### Finding the biaxial strain in the (0001) plane at which Co2Pd (CdI2 type) reaches a target volume per atom

At which biaxial strain in the (0001) plane does the volume per atom of Co2Pd (CdI2 type) come to 11.416 Å³, within 0.020 Å³? This was determined from LDA calculations in VASP. Within this study, runs can be made at -1.5, -0.75, 0, +0.75 and +1.5 % and at no other setting.

Our initial setting of −0.75 % gives 11.538 Å³. At this stage the result was too high. It is known that stretching a crystal usually gives it more volume, so −1.5 % was chosen next, giving 11.422 Å³. No further settings were tried, as this value falls within the tolerance. The search thus required two runs.